Searching rhodium-doped crystals for a wanted change in volume per atom

The task: among 9 rhodium-doped crystals, find a crystal with a change in volume per atom of −0.4 %, within 0.1 %. UPET with PET-OMAD-S calculates one candidate after another.

The table below lists the distance to the site's neighbours of every candidate, taken from earlier calculations.

| candidate | crystal structure | defect | mean distance to neighbours (Å) |
|---|---|---|---|
| InCuSe2 | I-42d | Rh-doped, cell of 32 atoms | 2.40 |
| BaSi2 | Pnma | Rh-doped, cell of 24 atoms | 2.49 |
| Ge | diamond | Rh-doped, cell of 32 atoms | 2.35 |
| TiN | rock salt | Rh-doped, cell of 32 atoms | 2.12 |
| Ag | fcc | Rh-doped, cell of 27 atoms | 2.84 |
| CuInS2 | I-42d | Rh-doped, cell of 32 atoms | 2.29 |
| Au5Sn | R32 | Rh-doped, cell of 24 atoms | 2.86 |
| TiIrO4 | Cmmm | Rh-doped, cell of 24 atoms | 1.98 |
| TaC | rock salt | Rh-doped, cell of 32 atoms | 2.19 |

The choice follows a trend from earlier results for rhodium-doped crystals: those with a larger distance to the site's neighbours mostly have a smaller change in volume per atom. The search starts with Rh-doped Au5Sn, whose change in volume per atom comes out as −2.2 %. This is too low, so the next candidate has a smaller distance to the site's neighbours: Rh-doped Ge, with 2.35 Å. It gives −0.7 %. A linear estimate gives a distance to the site's neighbours of about 2.25 Å. Rh-doped CuInS2 comes nearest among the remaining candidates, with 2.29 Å, and its result is −2.4 %. Rh-doped CuInS2 does not follow the rule of thumb: its result lies further from the target, so more than the distance to the site's neighbours matters. Since the value is too low, we choose Rh-doped TiIrO4, with a smaller distance to the site's neighbours of 1.98 Å. The calculation gives −0.4 %. This value meets the target of −0.4 %, so the search has found its crystal.